Suppose we want the density of HfI2F2 (Cmmm) to be 5.26 g/cm³, within 0.01 g/cm³. At which pressure does this happen? We find out through calculations with PBE+D3(BJ), run in VASP. Only 0, 0.5, 1 and 1.5 GPa are available as settings for the runs, and any answer must be chosen from among them.

To get started, we calculate at 0 GPa and obtain 5.05 g/cm³. With a value that is too low, we can use what physics tells us to pick the next setting. In this case pressure raises the density, which points toward 0.5 GPa, and that setting gives 5.17 g/cm³.

A linear estimate from the last two runs points to roughly 0.87 GPa. The nearest setting we can use is 1 GPa, which gives 5.26 g/cm³. That result is close enough to the target, 5.26 g/cm³, and the search ends after three runs.